I looked for the biaxial strain in the (001) plane at which Ga2In4Sb3P3 (Cm) has a volume per atom of 27.3 Å³, within 0.1 Å³. The runs used MACE-MPA-0+D3(BJ) in MACE 0.3.16. We can only run it at -1.6, -0.8, 0, +0.8 and +1.6 %.

I started at 0 %. That gave 27.8 Å³. So far the value is too high. Since stretching a crystal usually gives it more volume, the next setting should be -1.6 %. It gives 27.3 Å³. This lies within the tolerance of the target. The search took two runs.